The defect formation energy of silicon vacancies: a search for a given value

The question was which of 15 silicon vacancies had a defect formation energy of 2.54 eV, within 0.50 eV. The defect formation energy was calculated for one candidate at a time with PBEsol in Quantum ESPRESSO. Earlier calculations had provided the maximum shift of a host atom for every candidate. These values are given in the following table.

```
candidate  crystal structure                                                                 defect  max. shift of a host atom (Å)
BaSi2                 P6/mmm                                           Si vacancy, cell of 35 atoms                           0.09
TiSi                    Cmmm                                           Si vacancy, cell of 31 atoms                           0.06
ZrSiO4                  Imm2                                           Si vacancy, cell of 35 atoms                           1.95
VSiC2                   P3m1                             Si vacancy (site 2 of 2), cell of 31 atoms                           0.47
ZrSiS                   Cmme  Si vacancy, +1.6% biaxial strain in the (110) plane, cell of 23 atoms                           0.07
Al2SiO5                  P-1                             Si vacancy (site 1 of 2), cell of 31 atoms                           0.23
HfSi4GeN8                I-4                                           Si vacancy, cell of 27 atoms                           0.59
TaSiC2                  P3m1                             Si vacancy (site 3 of 3), cell of 35 atoms                           0.37
TaWMo2Si8               Pmmm             Si vacancy (next to 4 Mo, 5 Si and 1 Ta), cell of 23 atoms                           0.13
Si5GeN8                   Pm                             Si vacancy (site 3 of 5), cell of 27 atoms                           0.16
TaSi4C5                 P3m1                             Si vacancy (site 1 of 4), cell of 39 atoms                           0.28
SiC                   P6_3mc                             Si vacancy (site 1 of 2), cell of 31 atoms                           0.32
SiPb2Se4              P2_1/c                                           Si vacancy, cell of 27 atoms                           2.88
NbReSi                 P-62m                             Si vacancy (6-fold site), cell of 26 atoms                           0.10
Ru4SiGe3                  R3                                           Si vacancy, cell of 31 atoms                           0.12
```

Among silicon vacancies, earlier results had shown that a larger maximum shift of a host atom was mostly accompanied by a higher defect formation energy. I used this to choose the next candidate.

First, the Si vacancy in TaSi4C5 was calculated, with a result of 6.76 eV. Since the result was too high, the next candidate was chosen with a smaller maximum shift of a host atom. This was the Si vacancy in TiSi (0.06 Å), which gave 1.04 eV. A straight line through the last two results placed the target at a maximum shift of a host atom of about 0.12 Å. Of the remaining candidates, the Si vacancy in Ru4SiGe3 came nearest, with 0.12 Å, and gave 3.23 eV. This was too high, so a crystal with a smaller maximum shift of a host atom was tried next: the Si vacancy in ZrSiS, with a maximum shift of a host atom of 0.07 Å. It gave 2.27 eV. With this result the crystal being looked for had been found, after four runs.